# Solution: tuning the band gap of MgZnSe2 (P6_3mc) through the pressure

I want the pressure at which MgZnSe2 (P6_3mc) has a band gap of 2.79 eV, to within 0.02 eV. To find it, I run HSE06@PBE calculations in GPAW. Before these calculations, I relaxed the crystal structures with LDA. The settings available to me are 0, 2, 4 and 8 GPa, and nothing in between.

At 2 GPa I obtain 2.93 eV.

Too high. I need a second run to see which way to move, and at 4 GPa I obtain 3.05 eV.

A linear estimate from the last two runs puts the target at about -0.3 GPa. I use the nearest setting, 0 GPa, and obtain 2.79 eV.

This satisfies the tolerance, so no further run is needed.